**Searching crystals that contain indium for a chosen electronic permittivity**

There are 11 crystals that contain indium to choose from, and the one wanted has an electronic permittivity of 7.1, to within 0.2. Its electronic permittivity is found by calculations with PBEsol in VASP 6.6.1, done for one candidate after another. The band gap of each candidate is already known from earlier calculations and is listed in the table below.

```
candidate,band gap (eV)
In2TeS4 (I4/m),1.414
LiInO2 (P4_12_12),1.722
ScAl2InN4 (P2/m),1.807
GaInB2N4 (Cm),1.907
YInN2 (P-4m2),0.522
VIn2PO8 (Amm2),2.791
Al2GaInO6 (P-3m1),2.647
Al2In2SeS3 (Pm),1.336
ScAl2In3N6 (C2/m),1.810
ScGaIn2N4 (P-42m),1.316
ScAlIn2N4 (P2/m),0.927
```

Earlier results for crystals that contain indium show that those with a larger band gap mostly have a lower value of the electronic permittivity. This was used to guide the choice of candidates. LiInO2 is calculated first, with a result of 3.9. The value is too low. The next choice is therefore YInN2, which has a smaller band gap of 0.522 eV, and its result is 7.3. Since this lies within the tolerance, this crystal is the one being searched for.